The search covers 10 crystals of space group I4/mmm that contain niobium, looking for an elastic constant C33 of 280 GPa give or take 10 GPa. Each candidate is calculated in turn, with PBEsol in the unnamed code.

The table lists the formation energy for each candidate, taken from earlier calculations.

```
candidate  formation energy (eV/atom)
Nb2VCN2                       −0.9554
Nb8Ru                         −0.1184
TaNbGe                        −0.3632
Nb7Mo                         −0.0319
NbW8                          −0.0313
TaNb6                         −0.0035
Nb8In                          0.0053
TaNb2                         −0.0070
NbRu2                         −0.0340
Ti2NbCN2                      −1.4469
```

Earlier results suggest a rule for crystals of space group I4/mmm that contain niobium. Those with a higher formation energy mostly show a lower elastic constant C33, and the next candidate is picked accordingly.

The search starts with Nb8Ru, whose elastic constant C33 comes out at 312 GPa. That is too high, so next comes a crystal with a higher formation energy: TaNb6, at −0.0035 eV/atom. It gives 267 GPa. Linear estimate from the last two results: a formation energy of about −0.0367 eV/atom. The closest remaining candidate is NbRu2, at −0.0340 eV/atom. It gives 403 GPa. Too high. The next candidate should have a higher formation energy, so TaNb2 (−0.0070 eV/atom) is tried. It gives 281 GPa. That result meets the target of 280 GPa, and the search stops after four runs.